The question in this part is which of 12 crystals of space group P3m1 has a maximum zone-centre phonon frequency without LO shift of 127.74 cm⁻¹, within 20.00 cm⁻¹, where the maximum zone-centre phonon frequency without LO shift is calculated for one candidate at a time with PBE in Quantum ESPRESSO 7.5. Earlier calculations provide the mean nearest-neighbour distance of all the candidates, and these values are collected in the following table.

| candidate | mean nearest-neighbour distance (Å) |
|---|---|
| In3BN4 | 1.946 |
| LaAgSO | 2.427 |
| MgZnSe2 | 2.509 |
| MgSnN2 | 2.065 |
| CaZnCdS3 | 2.486 |
| Pb2TeSe | 3.024 |
| MgCdSe2 | 2.623 |
| AlGaInAs3 | 2.518 |
| MgCdS2 | 2.495 |
| Mg2ZnCdO4 | 2.013 |
| MgCdTe2 | 2.836 |
| Zn2TeS | 2.444 |

Earlier results for crystals of space group P3m1 show that those with a larger mean nearest-neighbour distance mostly have a lower maximum zone-centre phonon frequency without LO shift, and this trend was used to guide the choice of candidates.

1. Starting with MgCdTe2, the maximum zone-centre phonon frequency without LO shift comes out as 235.25 cm⁻¹.
2. This is too high, so the next candidate should have a larger mean nearest-neighbour distance: Pb2TeSe, with a mean nearest-neighbour distance of 3.024 Å, which gives 114.38 cm⁻¹.

Since this result lies within the tolerance, this crystal is the one being looked for, and the search was complete after two runs.